# Finding the biaxial strain in the (0001) plane that gives K2NaCl3 (P-3m1) a chosen volume per atom

Using CP2K with PBE, we search for the biaxial strain in the (0001) plane at which K2NaCl3 (P-3m1) reaches a volume per atom of 29.5 Å³, within 0.1 Å³. Calculations are available only at the following settings: -2.4, -1.2, 0, +1.2 and +2.4 %.

The search begins at 0 %, where the result is 29.1 Å³. The value so far is too low. Since stretching a crystal usually gives it more volume, the next setting should lie on the side this indicates, so we try +2.4 %. It gives 29.9 Å³. A linear estimate from the last two runs puts the target at about +1.2 %. The nearest setting we can use is +1.2 %, and it gives 29.5 Å³. The search therefore ends after three runs, since the result is within the tolerance.